At which strain along [001] under uniaxial stress does the transverse strain of BaTiO3 (P4mm) reach 0.21 %, within 0.02 %? Calculations with MACE-MPA-0 in MACE 0.3.16 answer this. At settings other than -1, -0.5, +0.5 and +1 %, no runs can be done.

At -0.5 %, the first run gives 0.11 %. So far the result is too low. Because a crystal that is stretched in one direction usually shrinks across it, the search turns to -1 %. The run there gives 0.21 %. The target of 0.21 % is met within the tolerance, and the search is complete after two runs.